This search looks among 15 crystals that contain vanadium for one whose Young's modulus equals 241 GPa, within 10 GPa. Candidates are calculated one after the other with PET-OMAD-S in UPET.

The following table gives the formation energy of the candidates, as obtained in earlier calculations.

<table>
<tr><th>candidate</th><th>structure</th><th>formation energy (eV/atom)</th></tr>
<tr><td>Ta4VWC6</td><td>P3m1</td><td>-0.501</td></tr>
<tr><td>HfTiVN3</td><td>P3m1</td><td>-1.663</td></tr>
<tr><td>ZrTiV2Si4</td><td>Pm</td><td>-0.654</td></tr>
<tr><td>VZn3</td><td>Cu3Au type</td><td>-0.071</td></tr>
<tr><td>HfV3Si4</td><td>Pm</td><td>-0.550</td></tr>
<tr><td>YVAl6</td><td>Cmcm</td><td>-0.200</td></tr>
<tr><td>Ta2VC3</td><td>P-3m1</td><td>-0.614</td></tr>
<tr><td>TiVB2</td><td>C2/m</td><td>-0.892</td></tr>
<tr><td>Ta2V3MoC6</td><td>P3m1</td><td>-0.458</td></tr>
<tr><td>Ta10NbV</td><td>C2/m</td><td>0.017</td></tr>
<tr><td>ZrVRe</td><td>Imma</td><td>-0.311</td></tr>
<tr><td>Ti2NbVSi8</td><td>Amm2</td><td>-0.568</td></tr>
<tr><td>V4Si3Ge</td><td>Pmmm</td><td>-0.326</td></tr>
<tr><td>Ta2VC3</td><td>Immm</td><td>-0.600</td></tr>
<tr><td>TaNb3V2C6</td><td>C2/m</td><td>-0.566</td></tr>
</table>

In earlier results for crystals that contain vanadium, the Young's modulus mostly falls as the formation energy rises, so that a higher formation energy goes with a lower Young's modulus. The candidates are chosen accordingly. The first candidate is VZn3, with a calculated Young's modulus of 175 GPa. The result is below the target. The search therefore moves to a crystal with a lower formation energy, ZrVRe (-0.311 eV/atom), which gives 120 GPa. With ZrVRe, the result moved away from the target instead of toward it. The formation energy is a useful guide but not a complete one, and the search continues. Because the value is too low, the search turns to ZrTiV2Si4, which has a lower formation energy (-0.654 eV/atom). The calculation gives 243 GPa. The search is complete after three runs, because this crystal matches the target within the tolerance.